Biaxial strain in the (100) plane and the density of Cd3HgSe4 (Pm): locating a target value

We want the density of Cd3HgSe4 (Pm) to be 6.47 g/cm³, within 0.02 g/cm³. The question is which biaxial strain in the (100) plane gives this. Calculations with Stillinger-Weber in LAMMPS answer it. A calculation is possible at -3.6, -2.4, -1.2 and 0 %, but at no other setting.

Start with -2.4 %. The calculation returns 6.59 g/cm³.

The value so far is too high. We know that stretching a crystal usually lowers its density. So the next setting is 0 %, on the side this points to. It gives 6.37 g/cm³.

Draw a straight line through the last two results. It meets the target near -1.1 %. We run at -1.2 %, the closest setting. The result is 6.48 g/cm³.

The result lies within the tolerance. We are done after three runs.